Starting from 11 crystals that contain aluminium, candidates were calculated one by one with r2SCAN in VASP to find one with an effective electron mass of 0.225 mₑ, within 0.020 mₑ. Before the search, the minimum direct gap of each candidate was already known from earlier calculations:

```
candidate           minimum direct gap (eV)
AlGa3InAs4P (Cm)                       1.02
Al2SbAs (Pmm2)                         1.29
Al4SbAs2P (I-4)                        1.45
LaYAl2O6 (I-42m)                       4.18
K2NaAlF6 (Fm-3m)                       8.24
ScAl2InN4 (P4/mmm)                     1.47
ScAlIn2O6 (R3)                         3.23
LiAl2AgO4 (P-6m2)                      3.61
YAl5N6 (P4/mmm)                        1.05
Sc3AlGaN5 (Cm)                         1.87
AlIn2P3 (Imm2)                         1.82
```

Candidates were chosen using a trend seen in earlier results for crystals that contain aluminium, where a larger minimum direct gap mostly came with a larger effective electron mass.

LaYAl2O6 was taken as the first candidate. Its effective electron mass was 0.623 mₑ.

Since the value was too high, AlGa3InAs4P was calculated next, as its minimum direct gap of 1.02 eV was smaller. The result was 0.075 mₑ.

From the last two results, a straight line pointed to a minimum direct gap of about 1.88 eV. The remaining crystal closest to this was Sc3AlGaN5, with 1.87 eV. Its result was 0.407 mₑ.

A straight line through the last two results put the target at a minimum direct gap of about 1.40 eV. Of the crystals left, Al4SbAs2P came nearest (1.45 eV), and it gave 0.287 mₑ.

The result was above the target, and the next candidate was chosen with a smaller minimum direct gap. This was YAl5N6 (1.05 eV), which gave 0.230 mₑ.

This was the crystal that had been looked for, and the search ended after five runs.